Among 10 crystals of space group R3c, the question is which has a minimum direct gap of 4.30 eV, within 0.20 eV. To answer it, candidates are calculated in turn with HSE06 in VASP. The crystal structures were relaxed beforehand with PBEsol, a different method from the one used for the values here. The table below lists each candidate with its mean atomic mass, which is known in advance.

```json
[
  {"candidate": "ScGaO3", "mean atomic mass (u)": 33},
  {"candidate": "NaNbS3", "mean atomic mass (u)": 42},
  {"candidate": "TiZnO3", "mean atomic mass (u)": 32},
  {"candidate": "NaTaO3", "mean atomic mass (u)": 50},
  {"candidate": "ScInO3", "mean atomic mass (u)": 42},
  {"candidate": "LiTaO3", "mean atomic mass (u)": 47},
  {"candidate": "YScO3", "mean atomic mass (u)": 36},
  {"candidate": "NaTaS3", "mean atomic mass (u)": 60},
  {"candidate": "CrSbO3", "mean atomic mass (u)": 44},
  {"candidate": "NaTaSe3", "mean atomic mass (u)": 88}
]
```

For crystals of space group R3c, previous results suggest a simple guide: where the mean atomic mass is higher, the minimum direct gap is mostly smaller. The candidates are picked with this in mind. The first calculation, for NaTaS3, gives a minimum direct gap of 1.42 eV. The value is too low. A lower mean atomic mass should help, so YScO3 (36 u) is next. Its result is 6.32 eV. The last two points, on a straight line, reach the target at a mean atomic mass near 46 u. The nearest candidate still untried is LiTaO3 (47 u), which gives 5.37 eV. Since the result lies above the target, we turn to a crystal with a higher mean atomic mass. This is NaTaO3, at 50 u, and it gives 4.23 eV. The search ends with NaTaO3, whose value of 4.23 eV meets the target of 4.30 eV. It took four runs.